Task: among 11 crystals of space group Pm, find one with a density of 3.852 g/cm³, within 0.200 g/cm³. I compute one candidate at a time, using r2SCAN in VASP.

The table gives the known mean atomic mass of every candidate.

| candidate | mean atomic mass (u) |
|---|---|
| La3YO6 | 60 |
| Mo4SiGe7 | 77 |
| Al3Ga3Sb4As2 | 77 |
| WGeO5 | 48 |
| Ta4NbMo3C4 | 96 |
| AlIn2AsN4 | 48 |
| ZrTi3Si3Ge | 49 |
| Zn3CdO4 | 47 |
| MgHg3S4 | 94 |
| Cu3Ag3Sn2 | 94 |
| Si5SnN8 | 27 |

Among crystals of space group Pm, a higher mean atomic mass has mostly gone with a higher density in earlier results. This guides my choice.

1. MgHg3S4 comes first. It gives 6.211 g/cm³.
2. The result is above the target, so the next pick has a lower mean atomic mass. That is Mo4SiGe7, with 77 u, and it gives 8.196 g/cm³.
3. The rule of thumb fails for Mo4SiGe7: its result moved away from the target. The mean atomic mass alone is not enough. I continue. Since the result is too high, Si5SnN8 is chosen for its lower mean atomic mass (27 u). It gives 3.897 g/cm³.

This crystal meets the target. Done after three runs.